This section determines the thickness of a film with (10-10) faces that brings the band gap of ZnSe (wurtzite) to 1.677 eV within 0.030 eV. The calculations use PBE in VASP 6.6.1. A relaxation with PBEsol precedes these calculations and fixes the crystal structures. The setting must come from the list 3.4, 6.9, 10.3 and 13.8 Å, as these are the only values at which a run is possible.

We start the search at 3.4 Å, which gives 2.307 eV.

With the first run at the outermost setting and its value too high, all remaining settings lie on a single side. The calculation therefore continues with 6.9 Å, which yields 1.906 eV.

The last step goes the right way but not far enough, so we move on to 10.3 Å. It gives 1.769 eV.

The previous step moves toward the target but stops short of it. A run further on, at 13.8 Å, returns 1.682 eV.

Here the result reaches the target of 1.677 eV within the tolerance, and the search ends.